# Search over biaxial strain in the (001) plane for a set volume per atom of IrO2 (rutile)

The volume per atom of IrO2 (rutile) should come to 11.201 Å³ (tolerance 0.020 Å³). The biaxial strain in the (001) plane is varied, and each setting is calculated with SevenNet-l3i5 in SevenNet. Runs can be done only at 0, +0.8, +1.6 and +2.4 %.

The first setting tried is 0 %, which gives 10.982 Å³. So far the value is too low. Known from physics: stretching a crystal usually gives it more volume. Next run uses +0.8 % and gives 11.086 Å³. Straight-line estimate: +1.68 %. The run at +1.6 %, nearest to it, yields 11.188 Å³. That is within the tolerance of the target, so the search stops here.